This search concerns InCuSe2 (P-4m2). We want the strain along [001] under uniaxial stress at which its volume per atom is 25.53 Å³, within 0.01 Å³. All runs use PET-OMat-S in UPET. You can run the calculation at 0, +1, +2 and +3 %, but at no other setting.

The first run is at +1 %. It gives 25.41 Å³.

With +3 % we get 25.53 Å³. We chose this setting because the last value was too low and stretching a crystal usually gives it more volume.

That meets the target of 25.53 Å³. No more runs are needed.